## Which of the crystals of space group Im-3m reaches a given formation energy

This part of the data set asks which of 12 crystals of space group Im-3m has a formation energy of -0.9386 eV/atom, within 0.0300 eV/atom. The formation energy is calculated for one candidate at a time with PBE in VASP.

Earlier calculations give the mean nearest-neighbour distance for every candidate, as shown in the following table.

| candidate | mean nearest-neighbour distance (Å) |
|---|---|
| ScCd3Ag4 | 2.95 |
| TiMo7 | 2.73 |
| Ti12Al3InN4 | 2.24 |
| MnGa4 | 2.43 |
| Ti4Co7Ge6 | 2.47 |
| Al4Ni3Rh | 2.54 |
| Al4Co3Rh | 2.51 |
| Zr4Co7Ge6 | 2.52 |
| Hf4Co7Ge6 | 2.51 |
| Hf4Pt7Ge6 | 2.68 |
| Al4Ni3Cu | 2.52 |
| Sr4ZrTi3O12 | 2.14 |

Earlier results for crystals of space group Im-3m show that those with a larger mean nearest-neighbour distance mostly have a higher formation energy. This guides the choice of candidates. For the first candidate, TiMo7, the calculation gives -0.0842 eV/atom. To bring the result down, the search picks a crystal with a smaller mean nearest-neighbour distance: Al4Co3Rh (2.51 Å). It gives -0.7011 eV/atom. By a linear estimate from the last two results, the target corresponds to a mean nearest-neighbour distance near 2.43 Å. The closest remaining candidate is MnGa4 (2.43 Å), which yields -0.1840 eV/atom. The result for MnGa4 moved away from the target, against the rule of thumb. So the mean nearest-neighbour distance is not all that counts, and the search continues. To bring the result down, the search picks a crystal with a smaller mean nearest-neighbour distance: Ti12Al3InN4 (2.24 Å). It gives -0.9328 eV/atom. This is the crystal that was looked for, found after four runs.